This entry tracks the search for the biaxial strain in the (0001) plane that brings the volume per atom of TiWSe2S2 (P-6m2) to 19.0 Å³, within 0.1 Å³, using rev-vdW-DF2 calculations in VASP. We only have calculations at -2.4, -1.2, 0, +1.2 and +2.4 %, so those are the settings to choose from.

The first run, at 0 %, gives 19.7 Å³. So far the result is too high. We know that stretching a crystal usually gives it more volume, so the search moves to -1.2 %. That run gives 19.3 Å³. From the last two runs, a linear estimate gives roughly -2.1 %. The next run is at -2.4 %, the nearest available, and gives 19.0 Å³. This is close enough to the target of 19.0 Å³, and the search ends after three runs.